**Adjustment of biaxial strain in the (001) plane to reach the required in-plane stress of Li5PS4Cl2 (Amm2)**

Calculations with PET-OMAD-S in UPET were run to find the biaxial strain in the (001) plane that brought the in-plane stress of Li5PS4Cl2 (Amm2) to 0.6 GPa within 0.1 GPa. The calculations could be set up at -1, -0.5, +0.5 and +1 % and at no other settings.

A first calculation at +0.5 % returned 0.3 GPa. The last result was too low. The next setting, +1 %, was chosen on the side indicated by the fact that more stretching needs more tensile stress. It gave 0.6 GPa. That value lay within the tolerance, and the search was closed.